Search over strain along [100] under uniaxial stress for BaGeP2O8 (C2/m). Goal: volume per atom = 13.36 Å³ within 0.01 Å³. Runs: CHGNet 0.3.0, the chgnet package. Runs are available only at -3, -2, -1 and 0 %.

Run 1, at 0 %: 13.63 Å³. Because stretching a crystal usually gives it more volume, a value that is too high calls for a step toward −2 %. Run at −2 %: 13.45 Å³. A line through the last two results gives about −3.0 %. Nearest setting is −3 %, result 13.36 Å³. That meets the tolerance. No further runs needed.